At which strain along [0001] under uniaxial stress does the transverse strain of Ta2Nb2SiC3 (R3m) reach −0.39 %, within 0.04 %? Calculations with LDA in VASP are used to find out. The available settings are limited to -1.5, -0.75, +0.75 and +1.5 %.

At −0.75 %, the first result is 0.23 %.
The current value is too high. It is known that a crystal that is stretched in one direction usually shrinks across it, so +0.75 % is the sensible next setting. It gives −0.21 %.
By a linear estimate from the last two points, the target sits at about +1.36 %. The run at +1.5 %, the closest available, gives −0.41 %.
Close enough to −0.39 %, so no further runs are needed.

The table below lists every run described above, in the order in which it was made.

| strain (%) | transverse strain (%) |
|---|---|
| −0.75 | 0.23 |
| 0.75 | −0.21 |
| 1.5 | −0.41 |